The task is to determine the pressure at which the lattice parameter b of CoPtW2 (Pmm2) reaches 4.291 Å, within 0.002 Å. This is addressed by calculations with LDA in SIESTA. Only the following settings can be evaluated: 0, 2, 4 and 8 GPa.

The first run, at 0 GPa, gives 4.322 Å. The value so far is too high. Since pressure usually shortens the lattice parameters, the next run uses 4 GPa, which gives 4.306 Å. A straight line through the last two runs reaches the target at about 7.7 GPa. The nearest available setting is 8 GPa, which gives 4.292 Å. The result agrees with the target of 4.291 Å within the tolerance, so no further runs are needed.